Finding the strain along [100] under uniaxial stress that gives BaHf2SnO6 (Amm2) a set volume per atom

Target: a volume per atom of 14.89 Å³ for BaHf2SnO6 (Amm2), within 0.01 Å³. Calculations with PBE in GPAW 26.7.0 search over strain along [100] under uniaxial stress. Only the settings 0, +0.5, +1 and +1.5 % are available for runs.

The search starts at 0 % and gets 14.85 Å³. Because stretching a crystal usually gives it more volume, a value that is too low points to +1 %. That setting gives 14.93 Å³. On a straight line through the last two points, the target lies at about +0.50 %. A run at the nearest setting, +0.5 %, gives 14.89 Å³. The result lies within tolerance, and the search is complete after three runs.